Goal: the biaxial strain in the (0001) plane at which the volume per atom of Zn3SeS2 (P3m1) reaches 21.6 Å³, within 0.1 Å³. Calculations with Stillinger-Weber in LAMMPS 22 Jul 2025 answer this. Only the settings 0, +1.2, +2.4 and +3.6 % are available for runs.

Run 1 at 0 % gives 20.8 Å³.
It is known that stretching a crystal usually gives it more volume. With the value too low, the next setting is +2.4 %, and it gives 21.3 Å³.
A linear estimate from the last two runs puts the target near +3.8 %. We run at +3.6 %, the closest available setting, and get 21.6 Å³.
This is close enough to the target, and the search ends after three runs.

Each run from this report appears below in the sequence in which it was made.

| strain (%) | volume per atom (Å³) |
|---|---|
| 0 | 20.8 |
| 2.4 | 21.3 |
| 3.6 | 21.6 |